### The maximum zone-centre phonon frequency without LO shift of crystals of two elements and the choice of a candidate

Here the task is to find, among 12 crystals of two elements, a crystal with a maximum zone-centre phonon frequency without LO shift of 587 cm⁻¹, within 20 cm⁻¹. The maximum zone-centre phonon frequency without LO shift is calculated in VASP with PBEsol, candidate by candidate.

The table below lists the volume per atom of each candidate, taken from calculations made earlier.

```json
[
  {"candidate": "PtMo3 (Cu3Au type)", "volume per atom (Å³)": 15.1},
  {"candidate": "Pt2P (antifluorite)", "volume per atom (Å³)": 15.4},
  {"candidate": "HfB2 (P6/mmm)", "volume per atom (Å³)": 9.7},
  {"candidate": "TmN (rock salt)", "volume per atom (Å³)": 13.4},
  {"candidate": "HgS (zinc blende)", "volume per atom (Å³)": 25.5},
  {"candidate": "Ta3Ga2 (P4/mbm)", "volume per atom (Å³)": 16.2},
  {"candidate": "WAs2 (I4/mcm)", "volume per atom (Å³)": 16.5},
  {"candidate": "SnPb (Pmma)", "volume per atom (Å³)": 38.1},
  {"candidate": "RuO2 (rutile)", "volume per atom (Å³)": 10.3},
  {"candidate": "BaSe2 (I4/mmm)", "volume per atom (Å³)": 31.8},
  {"candidate": "In2Cd (C2/m)", "volume per atom (Å³)": 24.2},
  {"candidate": "NaS (P6_3/mmc)", "volume per atom (Å³)": 21.6}
]
```

For crystals of two elements, previous results indicate that the maximum zone-centre phonon frequency without LO shift is mostly lower where the volume per atom is larger. The search uses this to select candidates.

The first candidate is TmN, whose maximum zone-centre phonon frequency without LO shift comes out as 272 cm⁻¹. This is too low, so a crystal with a smaller volume per atom comes next: HfB2, with a volume per atom of 9.7 Å³. It gives 825 cm⁻¹. A linear estimate from the last two results places the target near a volume per atom of 11.3 Å³. The closest remaining candidate is RuO2, at 10.3 Å³, which yields 717 cm⁻¹. Taken together, the results and the rule that guided the search place the wanted crystal at a volume per atom between 10.3 Å³ and 13.4 Å³. None of the candidates not yet computed falls in this interval, so the search ends without a match. The closest result is that of RuO2, at 717 cm⁻¹.